At which share of C replaced by Si does the mean nearest-neighbour distance of CN (Pnnm) reach 1.6322 Å, within 0.0200 Å? We answer this with PBEsol calculations in VASP. The available settings are 0, 25, 50, 75 and 100 %, and no others can be used for a run.

We begin with 0 %, which gives 1.4271 Å. With the first run at one end of the range giving too low a value, the search can only continue toward the other end. The next step is 50 %, which yields 1.5326 Å. Drawing a straight line through the last two points, we expect the target at about 97 %. At 100 %, the nearest setting we can use, the result is 1.7436 Å. The linear estimate from the two latest results is about 74 %. The closest setting to that is 75 %, which gives 1.6352 Å. Since this lies within the tolerance, we stop here.

Here are the runs from this section once more, in the order in which they were done.

| share replaced (%) | mean nearest-neighbour distance (Å) |
|---|---|
| 0 | 1.4271 |
| 50 | 1.5326 |
| 100 | 1.7436 |
| 75 | 1.6352 |